## Reaching a target band gap in Kr (fcc) through the pressure

Runs with HSE06+D3 in VASP were used to locate the pressure at which the band gap of Kr (fcc) equals 9.00 eV to within 0.03 eV. Calculations can only be done at 0, 2, 4, 6 and 8 GPa.

The first run, at 2 GPa, gives 8.85 eV.

The value is below the target. With a single point the direction is unknown, so I tried 0 GPa next, which gives 8.65 eV.

A straight line through the last two runs reaches the target at about 3.5 GPa. The nearest available setting is 4 GPa, which gives 9.02 eV.

That result is within the tolerance of the target, which ends the search.